Target: a work function of 4.257 eV for Ti2AlC (P6_3/mmc), within 0.030 eV. The setting varied is thickness of a film with (10-10) faces, and each run is carried out with PBE in VASP. Only the settings 5.3, 8, 10.6 and 13.3 Å are available for runs in this workflow.

We start at 13.3 Å, which gives 3.695 eV. With the first run at the limit of the range giving too low a value, the remaining settings all lie on one side of it. Of these, 8 Å is taken next. The result is 3.843 eV. This moves towards the target without reaching it. Continuing in the same direction, 5.3 Å gives 4.244 eV. That is within the tolerance of the target value, and no further runs are needed.